The task was to find which of 8 crystals with the zinc-blende structure had a band gap of 1.53 eV, within 0.06 eV. The band gap was calculated with RPBE in VASP 6.6.1 for one candidate at a time. The crystal structures used here had been relaxed beforehand with PBEsol. The table below gives the mean atomic mass of every candidate, which was known before the search.

```
candidate  mean atomic mass (u)
AlAs                       51.0
SiC                        20.0
GaBi                      139.4
SiGe                       50.4
AlSb                       74.4
InAs                       94.9
GaAs                       72.3
BN                         12.4
```

Since earlier results for crystals with the zinc-blende structure mostly paired a higher mean atomic mass with a smaller band gap, this was used to decide which candidate to try.

For the first candidate, GaBi, the band gap was 0.00 eV. To bring the value up, a candidate with a lower mean atomic mass was needed. The choice was InAs, at 94.9 u, and its result was 0.00 eV. Because the result was too low, the search turned to a lower mean atomic mass. AlAs, with a mean atomic mass of 51.0 u, gave 1.54 eV. Since this was close enough to 1.53 eV, this crystal was the one looked for and the search ended after three runs.